**Al4SbAs3 (Amm2): reaching a target mean nearest-neighbour distance by varying the share of As replaced by P**

Here I looked for the share of As replaced by P that gives Al4SbAs3 (Amm2) a mean nearest-neighbour distance of 2.433 Å, allowing a deviation of 0.004 Å. All runs used PET-MAD-S 1.6 in UPET. Keep in mind that we can only run the calculations at 0, 33.3, 66.7 and 100 %, so the answer has to be one of those settings.

The first run, at 100 %, gives 2.413 Å. Starting at an extreme setting has a useful consequence here: the value was too low, so every remaining candidate lies on the same side. The next run used 33.3 % and returned 2.454 Å. The last two points, joined by a straight line, hit the target at about 67 %. The nearest setting to that is 66.7 %, which comes out at 2.435 Å. This result is within the tolerance, which ends the search.